**The volume per atom of Ag2SnPbO4 (P-6m2) as a function of pressure**

The question addressed here is at which pressure the volume per atom of Ag2SnPbO4 (P-6m2) equals 16.5 Å³ to within 0.1 Å³. Calculations with PBEsol in VASP 6.6.1 are used to answer it. The available runs are restricted to the settings 0, 3, 6, 9 and 12 GPa.

A first calculation at 6 GPa gives 15.6 Å³.

It is known that pressure lowers the volume per atom. With the present value too low, the appropriate next setting is 3 GPa, and it gives 16.0 Å³.

A linear estimate from the last two runs places the target near -0.7 GPa. The closest setting available, 0 GPa, yields 16.4 Å³.

This meets the target within the tolerance, and the search is concluded.

For reference, the complete sequence of runs is tabulated below.

| pressure (GPa) | volume per atom (Å³) |
|---|---|
| 6 | 15.6 |
| 3 | 16.0 |
| 0 | 16.4 |